Finding a target volume per atom among crystals of space group Immm

The task: among 11 crystals of space group Immm, find one with a volume per atom of 17.0 Å³, within 0.2 Å³. Each candidate is calculated in turn with PBE in VASP.

Known beforehand is the mean atomic mass of each candidate:

```
candidate,mean atomic mass (u)
Sm2Cr2Al16Pt7,81.55
YFe10Ge2,60.97
PdPb2O3,94.80
ZrFeGe2,73.08
Hf3C2N,95.58
HoGa6Co6,72.07
ZrWGe2,105.08
GaSbTe3,114.86
Tm9Co5Si8,92.71
LuBi2N3,105.83
LuMn6Al6,51.27
```

A rule from earlier results applies to crystals of space group Immm. Those with a higher mean atomic mass mostly have a larger volume per atom. So the mean atomic mass guides the choice.

1. Candidate one is LuMn6Al6. Its calculated volume per atom is 14.3 Å³.
2. The value is below the target. Next is YFe10Ge2, with a higher mean atomic mass of 60.97 u. It gives 13.1 Å³.
3. For YFe10Ge2, the value went the wrong way. So mean atomic mass alone does not decide the result. We continue. Since the value falls short, we try Sm2Cr2Al16Pt7, whose mean atomic mass is higher at 81.55 u. It gives 17.1 Å³.

It meets the tolerance. This crystal is the answer, found after three runs.